Among 12 crystals that contain titanium, a crystal with a bulk modulus of 236.85 GPa, within 5.00 GPa, is sought. The candidates are calculated individually with PET-MAD-S 1.6 in UPET. Previous calculations give the following formation energies for the candidates.

```json
[
  {"candidate": "Hf2Ti2CN3 (Cm)", "formation energy (eV/atom)": -1.769},
  {"candidate": "TiNbCN (I-4m2)", "formation energy (eV/atom)": -1.259},
  {"candidate": "Ti3Al2W (P4/mmm)", "formation energy (eV/atom)": -0.297},
  {"candidate": "TiW2Si5Ge (I4mm)", "formation energy (eV/atom)": -0.293},
  {"candidate": "Ti2AlCu (P2_1/m)", "formation energy (eV/atom)": -0.203},
  {"candidate": "TiTa2NbN4 (R3m)", "formation energy (eV/atom)": -1.299},
  {"candidate": "Ti4V3MoN4 (Pmm2)", "formation energy (eV/atom)": -1.176},
  {"candidate": "ZrHf2TiN4 (I-4m2)", "formation energy (eV/atom)": -1.931},
  {"candidate": "TiWGe2 (P4mm)", "formation energy (eV/atom)": -0.161},
  {"candidate": "Ti4Cu3Ag (Amm2)", "formation energy (eV/atom)": -0.108},
  {"candidate": "TiTa2CN2 (Amm2)", "formation energy (eV/atom)": -1.117},
  {"candidate": "Ti3Nb2N5 (R-3m)", "formation energy (eV/atom)": -1.648}
]
```

Previous calculations on crystals that contain titanium show that a lower bulk modulus is mostly found together with a higher formation energy. The next candidate is chosen with this in mind.

Calculation begins with TiWGe2, which gives 149.58 GPa. The result is too low, so a crystal with a lower formation energy is taken next: Ti4V3MoN4, with a formation energy of −1.176 eV/atom. It gives 198.51 GPa. Being too low, the last result points to a lower formation energy. Ti3Nb2N5, with −1.648 eV/atom, is calculated next and gives 254.99 GPa. From the last two results, a straight line indicates a formation energy of roughly −1.496 eV/atom. TiTa2NbN4, whose formation energy of −1.299 eV/atom is nearest among those left, gives 239.31 GPa. This is the crystal that was sought, and the search ends here.